Among 13 films with (100) faces, I searched for one whose ionisation energy is 4.55 eV to within 0.10 eV. Each candidate was calculated separately with WC in GPAW. I took the structures from an earlier relaxation at the PBE level. The table below gives the band gap of each candidate, taken from earlier calculations.

| candidate | crystal structure | film | band gap (eV) |
|---|---|---|---|
| InTe(100) | I4/mcm | 12.9 Å | 0.32 |
| SiGe4(100) | C2/m | 11.6 Å, H-capped | 0.83 |
| Ga4InAs5(100) | Imm2 | 4.1 Å | 1.50 |
| BiF3(100) | Pnma | 9.8 Å | 4.28 |
| SnSiO4(100) | – | 9 Å, O at the surface | 1.66 |
| KNaSe(100) | Pnma | 8.1 Å | 1.77 |
| Ga3SbAsP(100) | Imm2 | 8.2 Å | 0.61 |
| Ga3In2P5(100) | Imm2 | 8.0 Å | 1.41 |
| AlGa2Sb2As(100) | Imm2 | 8.6 Å | 0.52 |
| Si2GeC(100) | Pmn2_1 | 6.9 Å | 0.35 |
| AlGaO3(100) | C2/m | 5.9 Å | 2.87 |
| HfTiO4(100) | P2_1 | 14.8 Å | 2.34 |
| Li3PSe2S2(100) | P-42_1m | 15.4 Å | 1.80 |

To choose among the candidates, I rely on earlier results for films with (100) faces, which show that those with a larger band gap mostly have a higher ionisation energy.

1. My first calculation was for Ga3SbAsP(100). It gave 4.69 eV.
2. The result is above the target. Next came AlGa2Sb2As(100), with a smaller band gap of 0.52 eV, which gave 4.60 eV.

This is the crystal the search was meant to find, and no further candidates need checking.